At which share of P replaced by Sb does the density of GaInP2 (R3m) reach 4.97 g/cm³, within 0.05 g/cm³? This is answered with PBE calculations in Quantum ESPRESSO. The available settings are limited to 0, 25, 50, 75 and 100 %.

First run, at 100 %: 5.34 g/cm³. Run one sat at the edge of the available settings and came out too high. With one side left to search, 75 % is next. Result: 5.18 g/cm³. A straight line through the last two runs reaches the target at about 42 %. The nearest available setting, 50 %, gives 4.97 g/cm³. The target is 4.97 g/cm³, and this result is within tolerance. The search ends after three runs.

The following table lists each of the runs above in the order in which they were carried out.

```
share replaced (%)  density (g/cm³)
100                            5.34
75                             5.18
50                             4.97
```